Finding the biaxial strain in the (100) plane for a target mean nearest-neighbour distance in Ti2TaVS8 (Cmm2)

The goal is a mean nearest-neighbour distance of 2.3658 Å for Ti2TaVS8 (Cmm2), within 0.0006 Å. The setting varied is the biaxial strain in the (100) plane. Calculations use MACE-MPA-0 in MACE. Calculations are restricted to the settings 0, +0.5, +1 and +1.5 %.

A first calculation is made at 0 %. It returns 2.3618 Å. The value so far is too low. Since stretching a crystal usually moves its atoms apart, the next setting is taken from the side this points to. That setting is +1 %. It gives 2.3696 Å.

A straight line through the last two runs reaches the target at about +0.51 %. The nearest available setting is +0.5 %. The run at +0.5 % gives 2.3657 Å. This value lies within the tolerance. The search is complete after three runs.